The task was to find which of 11 crystals that contain gallium had a transverse speed of sound of 1.282 km/s, within 0.060 km/s. The transverse speed of sound was calculated with MACE-MPA-0 in MACE for one candidate at a time.

The following table lists the mean atomic mass, already known for each candidate.

```json
[
  {"candidate": "ScAlGa2O6", "structure": "P-6m2", "mean atomic mass (u)": 30.74},
  {"candidate": "Na2GaInS4", "structure": "I-4", "mean atomic mass (u)": 44.85},
  {"candidate": "GaBiSbAs", "structure": "R3m", "mean atomic mass (u)": 118.85},
  {"candidate": "Ga3AsP2", "structure": "Imm2", "mean atomic mass (u)": 57.67},
  {"candidate": "Ga4Co", "structure": "Im-3m", "mean atomic mass (u)": 67.56},
  {"candidate": "GaIn4As2P3", "structure": "R3m", "mean atomic mass (u)": 77.18},
  {"candidate": "LuAlGa2O6", "structure": "Cm", "mean atomic mass (u)": 43.74},
  {"candidate": "AlGa3In4N8", "structure": "P3m1", "mean atomic mass (u)": 50.47},
  {"candidate": "GaInAsN", "structure": "Pc", "mean atomic mass (u)": 68.37},
  {"candidate": "Ga3AsP2", "structure": "I-4m2", "mean atomic mass (u)": 57.67},
  {"candidate": "YAlGaN3", "structure": "Cm", "mean atomic mass (u)": 37.94}
]
```

Among crystals that contain gallium, earlier results indicated that the transverse speed of sound was mostly lower where the mean atomic mass was higher. The search was guided by this. Na2GaInS4 was taken first, and its transverse speed of sound came out at 2.047 km/s. With the result too high, we chose GaInAsN, whose mean atomic mass of 68.37 u was higher. Its calculation gave 2.125 km/s. With GaInAsN, the result moved away from the target although the rule of thumb suggested otherwise, so the mean atomic mass was not the only factor at work. The search continued. Because the last result was too high, GaIn4As2P3, with a higher mean atomic mass of 77.18 u, was calculated next and gave 2.313 km/s. GaIn4As2P3 did not follow the rule of thumb, and its result ended further from the target. The mean atomic mass therefore did not fully decide the outcome, and we carried on. Since the value was too high, the next candidate had a higher mean atomic mass. This was GaBiSbAs, with a mean atomic mass of 118.85 u, and it gave 1.321 km/s. This was the crystal in question, found after four runs.